# Crystals of space group P4mm screened for a given minimum direct gap

Sought is a crystal among 8 crystals of space group P4mm whose minimum direct gap is 1.8 eV (within 0.1 eV). Candidates are calculated one after the other with WC, using Quantum ESPRESSO. The crystal structures had been relaxed with r2SCAN before these calculations. The mean atomic mass is already known for each candidate and is listed below.

\begin{tabular}{lr}
\hline
candidate & mean atomic mass (u) \\
\hline
CaTiPb2O6 & 59.83 \\
Y2ScInN4 & 49.20 \\
PbTiO3 & 60.61 \\
ScAl2InN4 & 33.72 \\
ScGa2InN4 & 44.41 \\
ZrSnPb2O6 & 72.03 \\
CaHfPb2O6 & 72.90 \\
HfSnPb2O6 & 80.76 \\
\hline
\end{tabular}

Previous calculations on crystals of space group P4mm mostly show a larger minimum direct gap for those with a higher mean atomic mass. The search was guided accordingly.

For ZrSnPb2O6, the first candidate, a minimum direct gap of 2.5 eV is calculated. With the result above the target, CaTiPb2O6 is calculated next, as its mean atomic mass of 59.83 u is lower. This yields 1.7 eV. This crystal matches the target of 1.8 eV within the tolerance and is taken as the result of the search.